Goal: find which of 12 crystals of three elements has an effective electron mass of 0.50 mₑ, within 0.02 mₑ. The effective electron mass is calculated for one candidate at a time with r2SCAN in GPAW 26.7.0. These calculations use structures previously relaxed with PBE.

From earlier calculations, band gap for each candidate is as follows.

| candidate | band gap (eV) |
|---|---|
| MgIn2O4 (spinel) | 2.400 |
| AlGa7As8 (Cm) | 0.762 |
| CaTiO3 (cubic perovskite) | 2.307 |
| GaAlP2 (P-4m2) | 1.940 |
| In2CdS4 (spinel) | 1.575 |
| NaAg3I4 (P-43m) | 2.270 |
| YSc2N3 (P-3m1) | 0.395 |
| GaBO3 (R-3c) | 4.386 |
| Sc3AlO6 (R3) | 4.873 |
| GaCuS2 (I-42d) | 1.035 |
| YGaO3 (R-3c) | 4.349 |
| InB2P3 (R3) | 0.674 |

For crystals of three elements, earlier calculations found a larger effective electron mass mostly where the band gap is larger. The next candidate is picked on that basis.

The search begins with InB2P3, whose effective electron mass is 0.37 mₑ.

Since the value is too low, GaCuS2 is tried next for its larger band gap of 1.035 eV. It gives 0.16 mₑ.

For GaCuS2 the value moved away from the target, against the rule of thumb. The band gap alone does not decide, and the search continues. To raise the result, the next crystal has a larger band gap: GaAlP2, at 1.940 eV. Its calculation gives 0.49 mₑ.

That matches the target of 0.50 mₑ within the tolerance. Search done after three runs.